Goal: find the thickness of a film with (001) faces that gives HfGe2 (Cmcm) a density of states near the Fermi level of 0.786 states/eV per atom, to within 0.020 states/eV per atom. Each run is a PBEsol calculation in VASP 6.6.1. The search is limited to 3.8, 5.6, 7.5 and 9.4 Å. Runs at other settings are not possible.

First run: 5.6 Å, giving 0.480 states/eV per atom. The result is below the target. A single run cannot tell the direction, so the next one is at 7.5 Å. It gives 0.362 states/eV per atom. Going this way does not help. At 3.8 Å, on the other side, the result is 0.776 states/eV per atom. This is within the tolerance, so the search ends.

The following table gives every run in sequence.

```
thickness (Å),DOS within 0.2 eV of the Fermi level (states/eV per atom)
5.6,0.480
7.5,0.362
3.8,0.776
```